Calculations with r2SCAN in the unnamed plane-wave code are used to identify the pressure that brings the shortest interatomic distance of Ti3Al (P6_3/mmc) to 2.803 Å, within 0.005 Å. The set of permitted settings comprises -2, 0, 1.8, 4.2, 45 and 60 GPa and nothing beyond these.

An initial calculation at 0 GPa yields 2.813 Å. It is known that pressure usually brings the atoms closer together. As the value at this stage is too high, the search proceeds to 1.8 GPa, which gives 2.800 Å. This agrees with the target within the tolerance, so no further calculation is required. The exact target of 2.803 Å would, according to interpolation between the runs, be attained at about 1.38 GPa.